We determine at what strain along [001] under uniaxial stress the minimum direct gap of Al3InSb4 (Amm2) comes to 0.573 eV within a tolerance of 0.007 eV. The calculations are carried out with PBEsol in FLEUR. The geometries entering the calculations had been obtained earlier by relaxation with PBE. The setup permits computations at -1, 0, +1 and +2 %, and no further settings are included in the series.

The first run, at 0 %, gives 0.620 eV. Since the value is too high and a single point cannot indicate which way to proceed, a second run at +2 % follows. It gives 0.522 eV. From a straight line through the last two points, the target should lie at about +1.0 %. The closest setting that can be used is +1 %, which yields 0.573 eV. The target of 0.573 eV is thus met within the tolerance, which concludes the search.

The following table gives every run of the procedure in the sequence in which it was performed.

```json
[
  {"strain (%)": 0, "minimum direct gap (eV)": 0.620},
  {"strain (%)": 2, "minimum direct gap (eV)": 0.522},
  {"strain (%)": 1, "minimum direct gap (eV)": 0.573}
]
```